Finding a crystal of chosen effective electron mass among crystals that contain titanium

The aim is to find, among 10 crystals that contain titanium, one with an effective electron mass of 0.793 mₑ, to within 0.050 mₑ. The effective electron mass is calculated with revTPSS in VASP, one candidate at a time. The geometries used were relaxed with PBEsol in advance. Earlier calculations supply the band gap for the candidates, tabulated here.

```
candidate             band gap (eV)
Li2TiSiO5 (P4/nmm)              3.5
Li4ZrTiSi2O10 (P4mm)            3.4
HfTi2SiO8 (Pmm2)                1.8
TiSiO4 (Cmmm)                   1.2
Ba3Ti2SnO9 (Pmm2)               2.4
Zr2HfTiO8 (I-4)                 3.5
TiWO5 (Pmc2_1)                  1.1
ZrTiPb2O6 (Amm2)                2.2
Ba2HfTiO6 (P4/mmm)              2.4
SrTiAl2O6 (P4/mmm)              0.4
```

Earlier results for crystals that contain titanium show that those with a larger band gap mostly have a larger effective electron mass, which guides the choice. The first candidate is Ba3Ti2SnO9, with an effective electron mass of 1.389 mₑ. Too high, so the search moves to a smaller band gap and takes TiSiO4, with 1.2 eV. The result is 0.819 mₑ. The result is close enough to the target, and the search among crystals stops here.